We determine the biaxial strain in the (110) plane at which the in-plane stress of GdVO4 (I4_1/amd) reaches -3.2 GPa to within 0.3 GPa, using PBE calculations performed with VASP. The set of settings at which runs were possible comprises -2, -1, +1 and +2 % and no others.

A first calculation is made at +2 %, giving 3.0 GPa. The current value is too high. As more stretching needs more tensile stress, the appropriate next setting is -1 %, for which the calculation returned -1.7 GPa. From a linear estimate through the last two points, the target is expected near -2.0 %. We therefore run at -2 %, the closest available setting, and obtain -3.4 GPa. This value lies within the tolerance, and the search therefore ends after three runs.

For reference, the complete sequence of runs is given in the following table.

| strain (%) | in-plane stress (GPa) |
|---|---|
| 2 | 3.0 |
| -1 | -1.7 |
| -2 | -3.4 |